The task is to find, among 17 crystals that contain germanium, one with a mean nearest-neighbour distance of 2.586 Å, within 0.040 Å. Candidates are calculated one after another with SevenNet-0 in SevenNet. For all candidates, the mean atomic mass is known in advance:

```
candidate           mean atomic mass (u)
Mg2Ge2N3Cl3 (R3)                   34.22
MgGeSe3 (R-3)                      66.77
TiGeO4 (P-6m2)                     30.75
BaGeCO (P3m1)                      59.49
Ti3Pt3Si2Ge (P-6)                  95.29
NiPtGe (P4/nmm)                   108.80
SiGe2SnO8 (Pmmm)                   35.00
HfTiGe2O6 (P4/mmm)                 46.76
CsLaAl2Ge2 (Pmm2)                  78.51
Ba2Si3Ge (P-1)                     71.92
Cs4TiGeCl12 (R-3m)                 59.86
GeC7 (P-43m)                       19.59
Si5Ge2C5 (Cm)                      28.81
ZnCdSiGeO6 (R3)                    37.45
SiGeO4 (P2_1/c)                    27.45
SiGe3 (P6_3mc)                     61.49
Mg4GeSnO8 (P3m1)                   29.75
```

We can use a trend from earlier results for crystals that contain germanium: those with a higher mean atomic mass mostly show a larger mean nearest-neighbour distance.

Mg2Ge2N3Cl3 is the first candidate. Its result is 2.112 Å. The result lies below the target, so we pick MgGeSe3, whose mean atomic mass of 66.77 u is higher. Its result is 2.598 Å. This matches the target of 2.586 Å within the tolerance, so this crystal is the one we were looking for, found after two runs.